## Share of V replaced by Ti as a means of setting the volume per atom of VO2 (P4_2/mnm)

Using VASP and PBEsol, a series of runs was performed on VO2 (P4_2/mnm) to locate the share of V replaced by Ti at which its volume per atom equals 9.81 Å³ within 0.04 Å³. Only the following settings can be computed: 0, 25, 50, 75 and 100 %.

The search begins at 0 %, where the result is 9.64 Å³.

With the first run at the outermost setting and its value too low, only settings on the opposite side are left to consider. The next run, at 25 %, gives 9.83 Å³.

The result is within the tolerance, so no further runs are needed. The search required two runs in total.